Among 10 single layers, a crystal is sought whose electron affinity equals 4.37 eV, within 0.05 eV. Each candidate is calculated in turn with PBE+D4 in VASP 6.6.1.

Each candidate's mean nearest-neighbour distance, from earlier calculations, appears in the table below.

| candidate | mean nearest-neighbour distance (Å) |
|---|---|
| GaTe | 2.5540 |
| GaInSeS | 2.5086 |
| Sb2S3 | 2.7018 |
| InTe | 2.8212 |
| As | 2.4720 |
| Sb2Se3 | 2.8287 |
| P | 2.2149 |
| InSe | 2.6602 |
| Bi2Se2S | 2.8728 |
| Bi2S3 | 2.7758 |

Among single layers, a larger mean nearest-neighbour distance has mostly gone with a larger electron affinity in earlier results. The choice of candidate follows this. As a starting point, Sb2S3 is calculated, giving an electron affinity of 5.05 eV. This is too high, so a crystal with a smaller mean nearest-neighbour distance comes next: As, whose mean nearest-neighbour distance is 2.4720 Å. It gives 3.82 eV. A straight line through the last two results places the target at a mean nearest-neighbour distance of about 2.5748 Å. Of the remaining candidates, GaTe comes closest (2.5540 Å), and it gives 3.77 eV. Against expectation from the mean nearest-neighbour distance, the value for GaTe lies further from the target. Other factors evidently play a part, and the search continues. Because the last result is too low, InSe is chosen next for its larger mean nearest-neighbour distance, 2.6602 Å. It yields 4.35 eV. With this value inside the tolerance, the search is complete after four runs.